Find the thickness of a film with (110) faces for which the ionisation energy of MgO (rock salt) equals 4.826 eV, within 0.002 eV. The calculations use r2SCAN and run in VASP 6.6.1. The atomic positions and cells had already been relaxed with PBEsol. The runs can be done at 6, 8.9, 11.9 and 14.9 Å. No other settings are possible.

Start with 6 Å. The calculation returns 4.908 eV. The first run used a setting at one end of the range, and its value is too high. Only settings on one side remain. The next run uses 11.9 Å. It gives 4.831 eV. The value moved toward the target but did not reach it. So we continue to 14.9 Å. It gives 4.826 eV. The target of 4.826 eV is reached within the tolerance. The search ends after three runs.